# Tuning the volume per atom of NbO2 (Pbca) through the biaxial strain in the (001) plane

Using MACE and MACE-MPA-0, we look for the biaxial strain in the (001) plane at which the calculated volume per atom of NbO2 (Pbca) equals 11.43 Å³, allowing a deviation of 0.02 Å³. For this task, the runs have been set up at -2, -1, 0, +1 and +2 % and at no other settings.

As a starting point we take 0 %, and the result is 11.31 Å³. Since the value is too low and stretching a crystal usually gives it more volume, there is no need to test settings on the other side. The next run, at +1 %, produces 11.44 Å³. This meets the target of 11.43 Å³ within the tolerance, and the search is complete. An interpolation between the runs places the exact value of 11.43 Å³ at about +0.92 %.